## Biaxial strain in the (0001) plane as a means of setting the density of CuSe (P6_3/mmc)

Using MACE at the MACE-MPA-0 level, we search for the biaxial strain in the (0001) plane at which CuSe (P6_3/mmc) attains a density of 5.82 g/cm³, to within 0.01 g/cm³. The search is restricted to the discrete settings -0.75, 0, +0.75 and +1.5 %.

An initial run at 0 % yields 5.75 g/cm³. The result to date is too low. It is established that stretching a crystal usually lowers its density, so the search continues with −0.75 %, for which a value of 5.81 g/cm³ is obtained. The result agrees with 5.82 g/cm³ to within the tolerance, so the search ends here, after two runs in total.